The aim is a volume per atom of 11.74 Å³ (tolerance 0.01 Å³) for MgZn4O5 (R3m), to be reached by adjusting the biaxial strain in the (0001) plane. All runs are carried out with the unnamed code at the PBEsol level. The available settings are restricted to -0.5, 0, +0.5 and +1 %.

Starting at 0 %, the calculation yields 11.79 Å³.

So far the value is too high. It is known that stretching a crystal usually gives it more volume, and the search is therefore moved to −0.5 %, where 11.72 Å³ results. Between the neighbouring settings −0.5 % and 0 % no further setting is available, and the target of 11.74 Å³ falls between their results. Neither result is within the tolerance. The best approximation is 11.72 Å³, obtained at −0.5 %. By interpolation along a straight line, the target would be reached at about −0.36 %.